**Finding the share of In replaced by Al at which In4SbAs2P (Pmm2) reached a chosen transverse speed of sound**

The question was at which share of In replaced by Al In4SbAs2P (Pmm2) would have a transverse speed of sound of 2.301 km/s, to within 0.060 km/s. Calculations with MACE-MPA-0 in MACE 0.3.16 were used to answer it. The only settings at which runs could be carried out were 0, 25, 50, 75 and 100 %.

The search began at 25 %, with a result of 2.176 km/s. The value was below the target. Since one run could not show the direction, a second run was made at 75 %, which gave 2.689 km/s. With the target between the results at 25 % and 75 %, the next setting was 50 %, between those two. The run gave 2.463 km/s. The search stopped with no setting inside the tolerance. Between the neighbouring settings 25 % and 50 % the result passed 2.301 km/s, but neither point was near enough. The closest was 25 %, which gave 2.176 km/s. Drawing a straight line between the two results gave roughly 36 % for the target.